This search addresses the share of Ge replaced by P at which Ge3Sn (R3m) attains a lattice parameter c of 19.5370 Å (tolerance 0.0500 Å), using tblite at the GFN1-xTB level. Only the settings 0, 4.76, 8.33 and 16.67 % were accessible to the calculations.

At 0 %, a value of 20.4759 Å is obtained.
The value from the first run at an extreme setting was found to be too high, which left settings on one side only. 8.33 % was taken next and gave 20.1841 Å.
The direction is confirmed but the distance is too short, so the next run is placed at 16.67 %. It results in 19.5058 Å.
The tolerance is therefore satisfied, and the search was completed after three runs.
If the runs are interpolated, exactly 19.5370 Å is reached at about 16.29 %.

A complete list of the runs, in order of execution, is provided in the following table.

```
share replaced (%),c (Å)
0,20.4759
8.33,20.1841
16.67,19.5058
```